# Young's modulus as a selection criterion for crystals of space group I-4m2

The task is to find, among 8 crystals of space group I-4m2, one with a Young's modulus of 58.94 GPa ± 6.00 GPa. The candidates are calculated one after another with MACE-MPA-0 in MACE 0.3.16. Values of volume per atom, known from earlier calculations, are as follows for each candidate.

| candidate | volume per atom (Å³) |
|---|---|
| LaGa2FePt | 19.13 |
| AlGa2AsP2 | 21.71 |
| Ag3Pd3Sb2 | 18.14 |
| HfSiGeSnO8 | 11.42 |
| In3SbN2 | 21.42 |
| ZrHfSiSnO8 | 12.45 |
| TaNbB2O8 | 9.13 |
| TaNbAl2O8 | 11.01 |

For crystals of space group I-4m2, earlier results suggest that a larger volume per atom usually comes with a lower Young's modulus, so the choice follows that trend.

The calculation for HfSiGeSnO8, the first candidate, gives a Young's modulus of 201.30 GPa. Since the value exceeds the target, we turn to a crystal with a larger volume per atom, Ag3Pd3Sb2 (18.14 Å³). Its result is 58.30 GPa. This crystal is the one sought, and the search ends.